Tuning the volume per atom of Ba2LaTaO6 (R-3) by biaxial strain in the (0001) plane

The question here is which biaxial strain in the (0001) plane gives Ba2LaTaO6 (R-3) a volume per atom of 16.946 Å³, within 0.030 Å³. We calculate the volume per atom with PBE, using VASP. We can only run the calculations at 0, +1, +2 and +3 %.

The search starts at 0 %, where the result is 16.576 Å³. So far the result is too low. We know that stretching a crystal usually gives it more volume. This points to +2 %, which yields 16.950 Å³. The search stops here, with two runs in total, because this value matches 16.946 Å³ closely enough.